Target: effective electron mass equal to 0.323 mₑ within 0.020 mₑ, among 11 crystals that contain silicon. Method r2SCAN, code unnamed, one candidate per run. The input structures are PBEsol-relaxed. Earlier calculations give the following band gaps for the candidates:

| candidate | structure | band gap (eV) |
|---|---|---|
| Si2Ge3SnN8 | Pm | 2.69 |
| Sc2GaInSiO8 | Cm | 3.63 |
| ZrSiGe2O6 | Pmm2 | 2.05 |
| Si2GeSn3N8 | Pm | 1.76 |
| HfSi2O6 | C222 | 5.51 |
| SiGe2PbO8 | Cmm2 | 1.40 |
| Hf3Si3N8 | P-6 | 2.79 |
| TiSi3Sn2O12 | P2 | 4.04 |
| Zr4SiO10 | R-3m | 2.92 |
| HfSi3Ge2N8 | Pm | 3.15 |
| SiGe | R3m | 0.67 |

In crystals that contain silicon, the band gap and effective electron mass have mostly moved together in earlier results: a larger band gap, a larger effective electron mass. That is used to pick the next candidate.

TiSi3Sn2O12 first: 0.862 mₑ.

Too high. Moving to a smaller band gap, I ran Hf3Si3N8 (band gap 2.79 eV) and got 0.441 mₑ.

From a straight-line estimate the target should lie at a band gap of about 2.44 eV. Next is Si2Ge3SnN8 (2.69 eV), giving 0.314 mₑ.

This crystal meets the target within the tolerance. Total: three runs.